Take Sc3In2N5 (Immm). Which pressure gives it a band gap of 0.87 eV, to within 0.01 eV? We'll find out by running LDA in Quantum ESPRESSO. We can't pick any setting we like. We can run at 0, 5, 10 and 20 GPa, and only there.

At 0 GPa, the result is 0.89 eV. That's our starting point.

The first run used the extreme setting. Its value came out too high. That leaves one direction. We try 5 GPa and get 0.87 eV. That is close enough to 0.87 eV. The search is done after two runs.